# Which of the crystals of space group I4/mmm has the wanted density?

Here the question was which of 14 crystals of space group I4/mmm reaches a density of 5.815 g/cm³, to within 0.200 g/cm³. The candidates were done one after another with MACE-MPA-0 in MACE.

Before starting, we already had the mean atomic mass for all candidates, given in the following table.

```
candidate,mean atomic mass (u)
Co4IrSi10,47.25
Gd2Bi4IClO8,90.05
Pb3SeS2,127.45
InAuSn,143.50
Pb3Te2S,151.48
CaCu2Si2,44.67
ZnPb2S3,95.99
Ta2AlRuPb4O12,75.54
Mg2InPO2,37.73
K5NaAu2O2,64.44
V2O5,25.98
YFe2Ge2,69.17
Nb3Au4,152.37
Ba2SrCaNb4O12,48.30
```

Among crystals of space group I4/mmm, a higher mean atomic mass has mostly gone with a higher density in earlier results. I used that to guide the choice. Starting with Pb3SeS2, the calculated density is 7.478 g/cm³. The value is too high. Going to a lower mean atomic mass leads to ZnPb2S3 at 95.99 u, which gives 6.059 g/cm³. A linear estimate from the last two runs gives a mean atomic mass of roughly 90.58 u. The nearest crystal still available is Gd2Bi4IClO8 (90.05 u), with a result of 8.096 g/cm³. The rule of thumb did not hold for Gd2Bi4IClO8, whose value moved away from the target. The mean atomic mass is only part of the picture, and the search goes on. As the result lies above the target, Ba2SrCaNb4O12 is chosen next for its lower mean atomic mass of 48.30 u. It yields 5.805 g/cm³. That is close enough to 5.815 g/cm³, so the search stops with this crystal.